Finding the biaxial strain in the (001) plane at which KNbO3 (cubic perovskite) reaches a set volume per atom

Goal: the biaxial strain in the (001) plane at which the volume per atom of KNbO3 (cubic perovskite) reaches 13.257 Å³, within 0.020 Å³. Calculations use PBE in CP2K 2026.2. The choice is limited to 0, +0.75, +1.5 and +2.25 %. Runs at other settings are not possible.

At 0 %, the first calculation gives 13.094 Å³.

Stretching a crystal usually gives it more volume. The value so far is too low. So +0.75 % is tried next. It gives 13.254 Å³. This is close enough. The search is complete after two runs.